Finding a crystal among crystals of space group P3m1 that contain selenium that has the wanted shear modulus

The aim is to find, among 10 crystals of space group P3m1 that contain selenium, one with a shear modulus of 26.3 GPa, within 0.8 GPa. We calculate the shear modulus for one candidate at a time with Stillinger-Weber in LAMMPS 22 Jul 2025.

The mean nearest-neighbour distance of every candidate is already known from earlier calculations:

| candidate | mean nearest-neighbour distance (Å) |
|---|---|
| Hg3Te2Se | 2.7131 |
| ZnCd3SeS3 | 2.4740 |
| Zn5HgTe3Se3 | 2.5303 |
| Cd5HgSe2S4 | 2.5397 |
| Zn3CdTe2SeS | 2.5237 |
| Zn4Te3Se | 2.5676 |
| Hg6Te3Se2S | 2.6525 |
| CdHg2Te2Se | 2.7149 |
| Cd5HgSeS5 | 2.5330 |
| Zn5HgTe5Se | 2.6079 |

Earlier results for crystals of space group P3m1 that contain selenium show that those with a larger mean nearest-neighbour distance mostly have a lower shear modulus. This helps decide which candidate to try next.

The search begins with CdHg2Te2Se, at 17.4 GPa. Too low. We move to a smaller mean nearest-neighbour distance and try Hg6Te3Se2S (2.6525 Å), which gives 16.3 GPa. That went the wrong way: Hg6Te3Se2S is further from the target, which shows that the mean nearest-neighbour distance doesn't decide everything. We carry on. Since that is too low, we pick Zn4Te3Se, whose mean nearest-neighbour distance is smaller at 2.5676 Å. Its result is 25.8 GPa. That matches the target of 26.3 GPa, so the search ends here.